At which strain along [110] under uniaxial stress does the volume per atom of Co2NiS4 (spinel) come to 13.92 Å³, to within 0.01 Å³? We answer this question with PBEsol calculations in Quantum ESPRESSO. Calculations are available only at the following settings: -0.8, 0, +0.8 and +1.6 %.

We begin at 0 %, which yields 13.87 Å³. Because stretching a crystal usually gives it more volume, a result that is too low tells us on which side of the current setting to look. The next run uses +1.6 % and yields 13.95 Å³. A straight line through the last two runs reaches the target at about +1.00 %. The nearest available setting is +0.8 %, which gives 13.91 Å³. This agrees with the target within the tolerance, and the search concludes.